**Identifying a crystal with a prescribed effective hole mass among crystals of three elements**

We searched among 10 crystals of three elements for one with an effective hole mass of 1.388 mₑ, within 0.070 mₑ, calculating the effective hole mass with PBEsol in VASP for one candidate at a time.

For each candidate, the minimum direct gap obtained in earlier calculations is given in the table below.

```json
[
  {"candidate": "InAlN2", "structure": "C2", "minimum direct gap (eV)": 0.975},
  {"candidate": "Cs2TeCl6", "structure": "Fm-3m", "minimum direct gap (eV)": 2.788},
  {"candidate": "Al5BiSb4", "structure": "R3m", "minimum direct gap (eV)": 0.874},
  {"candidate": "Mg4Ga2O7", "structure": "P6_3/mmc", "minimum direct gap (eV)": 2.717},
  {"candidate": "MgMoO4", "structure": "Cmcm", "minimum direct gap (eV)": 3.965},
  {"candidate": "Si3Sn3N8", "structure": "C2", "minimum direct gap (eV)": 1.404},
  {"candidate": "LiSe3I", "structure": "P6_3", "minimum direct gap (eV)": 1.430},
  {"candidate": "ScAlAs2", "structure": "P-4m2", "minimum direct gap (eV)": 1.207},
  {"candidate": "Na3In2F5", "structure": "I4/mmm", "minimum direct gap (eV)": 1.867},
  {"candidate": "MgZn5S6", "structure": "R3", "minimum direct gap (eV)": 2.281}
]
```

Among crystals of three elements, earlier results indicate that a larger minimum direct gap is mostly accompanied by a larger effective hole mass. This relation was used to select the next candidate.

The initial calculation, for Na3In2F5, gives 1.642 mₑ.

As the value lies above the target, the search continued with LiSe3I, which has a smaller minimum direct gap of 1.430 eV and gives 1.582 mₑ.

This is above the target, so we turned to a crystal with a smaller minimum direct gap, namely ScAlAs2 (1.207 eV), which gives 0.844 mₑ.

Going by a linear estimate through the last two results, the target lies at a minimum direct gap near 1.371 eV. Among the remaining crystals, Si3Sn3N8 is closest with 1.404 eV, and it gives 1.433 mₑ.

Its value matches the target of 1.388 mₑ within the tolerance, so this is the crystal that was sought.